At what biaxial strain in the (0001) plane does the density of Ge3Bi2Te6 (R3m) reach 6.92 g/cm³, to within 0.01 g/cm³? We answer this with calculations using rev-vdW-DF2 in VASP. The setting cannot be varied freely here, because results can be obtained at -0.5, 0, +0.5 and +1 % and at no other values.

We begin at 0 % and obtain 6.89 g/cm³. At this stage the value is too low. It is known that stretching a crystal usually lowers its density, and so the setting -0.5 % should bring the value closer to the target. The run gives 6.92 g/cm³. This falls within the tolerance, and with it the search ends after two runs in all.